Target: a lattice parameter a of 4.107 Å for Cs2BaZrS4 (P-3m1), within 0.005 Å. The setting to vary is the pressure. All runs use PBE in SIESTA. The search is limited to 0, 0.5, 1 and 2 GPa. Runs cannot be made at any other setting.

First run: at 0 GPa, the value is 4.135 Å. The value so far is too high. It is known that pressure usually shortens the lattice parameters. The next setting is therefore 0.5 GPa. It gives 4.109 Å. The target is met. The search ends here, after two runs.